The formation energy of crystals that contain barium and the search for a prescribed value

The aim is to identify, among 9 crystals that contain barium, one with a formation energy of -0.8503 eV/atom within 0.0900 eV/atom. The candidates are calculated one after the other with RPBE in SIESTA. Earlier calculations provide the mean nearest-neighbour distance for every candidate. These values are collected in the following table.

| candidate | mean nearest-neighbour distance (Å) |
|---|---|
| BaGa4Au3 (P4/mmm) | 2.845 |
| BaHfSO2 (P4/mmm) | 2.403 |
| BaAgBi (P6_3/mmc) | 3.227 |
| Ba2AgAuBi2 (P-3m1) | 3.207 |
| BaAuBi (P6_3/mmc) | 3.203 |
| Ba2Cl2O (Cmmm) | 2.905 |
| RbKBa6 (P-6m2) | 4.402 |
| BaMoO3 (cubic perovskite) | 2.216 |
| BaCo2As2 (I4/mmm) | 2.594 |

The choice is guided by a trend seen in earlier results for crystals that contain barium: among them, a larger mean nearest-neighbour distance mostly goes with a higher formation energy.

The search begins with RbKBa6, and its formation energy is found to be 0.2223 eV/atom.

The value is too high. The next candidate is therefore BaAgBi, whose mean nearest-neighbour distance is smaller, at 3.227 Å, and for which -0.7186 eV/atom is obtained.

A linear estimate from the last two results puts the target at a mean nearest-neighbour distance of about 3.063 Å. The closest remaining candidate is BaAuBi (3.203 Å), for which -0.8312 eV/atom is obtained.

The target of -0.8503 eV/atom is met within the tolerance, and the search among the crystals ends here.